Finding the pressure at which BiO2 (P4_2/mnm) reaches a target density

The task is to tune the pressure for BiO2 (P4_2/mnm) until its density is 8.96 g/cm³, give or take 0.02 g/cm³. Each run is an r2SCAN calculation in GPAW. The available settings are 0, 2, 4 and 8 GPa. No other values can be run.

At 2 GPa, the first run gives 8.84 g/cm³. We try 4 GPa next, because the value is too low and pressure raises the density. The run gives 8.96 g/cm³. The tolerance is met, and no further run is needed.